Finding the biaxial strain in the (0001) plane that gives Ga4Se3S (P3m1) the wanted mean nearest-neighbour distance

I want to find the biaxial strain in the (0001) plane at which Ga4Se3S (P3m1) has a mean nearest-neighbour distance of 2.451 Å, to within 0.001 Å. The runs use PBE+D3(BJ) in GPAW 26.7.0. The setup allows runs at -2, -1, 0, +1 and +2 %, with no settings in between or beyond these.

At 0 % the result is 2.444 Å. The value so far is too low. Since stretching a crystal usually moves its atoms apart, the next run moves to +1 %, which gives 2.451 Å. This meets the target of 2.451 Å within the tolerance, which ends the search.